The candidates are 11 crystals of space group Pmmn. The goal is a density of 8.8 g/cm³, within 0.2 g/cm³. Each candidate is calculated separately with SevenNet-0 in SevenNet. For all candidates, the mean atomic mass is known in advance. It is listed in the following table.

| candidate | mean atomic mass (u) |
|---|---|
| NiCu2Sn | 76 |
| NiPd2Sn | 98 |
| CaCu2O3 | 36 |
| ZrTiO4 | 34 |
| AlCu3 | 54 |
| ZrTiSi4 | 42 |
| MgSnO2 | 44 |
| SrCu2O3 | 44 |
| ScTaC2 | 62 |
| HfTiN2 | 64 |
| MgZnO2 | 30 |

The choice of candidates is guided by earlier results for crystals of space group Pmmn. In these, the density is mostly higher when the mean atomic mass is higher.

The first calculation is for MgZnO2. The density is 5.1 g/cm³. This result is too low. The next candidate therefore has a higher mean atomic mass. It is ScTaC2, with a mean atomic mass of 62 u. Its result is 8.7 g/cm³. This crystal meets the tolerance. The search among candidates is complete.